# Searching among crystals of four elements for a prescribed density of states near the Fermi level

Among 10 crystals of four elements, we seek one whose density of states near the Fermi level is 0.44 states/eV per atom within 0.02 states/eV per atom, calculating candidates one by one with PBEsol in GPAW. For each candidate the volume per atom has been computed before, and the results are set out here.

```json
[
  {"candidate": "NbCr2AlSe6", "structure": "R3", "volume per atom (Å³)": 19.6},
  {"candidate": "NiPdPtRu", "structure": "Pmmm", "volume per atom (Å³)": 13.4},
  {"candidate": "Co3Si2SeS", "structure": "R3m", "volume per atom (Å³)": 12.8},
  {"candidate": "In2GeTe2S2", "structure": "I-4m2", "volume per atom (Å³)": 24.7},
  {"candidate": "GaSnSbS4", "structure": "I-4m2", "volume per atom (Å³)": 21.8},
  {"candidate": "Li2CdSi2Sn", "structure": "R3m", "volume per atom (Å³)": 19.8},
  {"candidate": "La2ScRuO6", "structure": "P4/mmm", "volume per atom (Å³)": 12.5},
  {"candidate": "ZnSi2GeP4", "structure": "I-4", "volume per atom (Å³)": 19.1},
  {"candidate": "Ti4AlCdC2", "structure": "P-6m2", "volume per atom (Å³)": 14.1},
  {"candidate": "NbAlCuAg", "structure": "P4mm", "volume per atom (Å³)": 15.0}
]
```

The choice is guided by earlier results for crystals of four elements, in which the density of states near the Fermi level is mostly lower where the volume per atom is larger.

1. First in line is ZnSi2GeP4, with a calculated density of states near the Fermi level of 0.25 states/eV per atom.
2. Being too low, the result points towards a smaller volume per atom. The choice falls on NbAlCuAg (15.0 Å³), which gives 0.30 states/eV per atom.
3. To raise the result, a candidate with a smaller volume per atom is needed, and NiPdPtRu (13.4 Å³) is calculated next, giving 1.53 states/eV per atom.
4. A linear estimate places the target at a volume per atom of about 14.8 Å³, and the remaining candidate nearest to it is Ti4AlCdC2, whose volume per atom is 14.1 Å³. Its result is 0.52 states/eV per atom.

Taken together, the results so far and the rule that guided the search require the sought crystal to have a volume per atom between 14.1 Å³ and 15.0 Å³, yet none of the candidates still untried falls within that interval. The closest result, 0.52 states/eV per atom, was that of Ti4AlCdC2.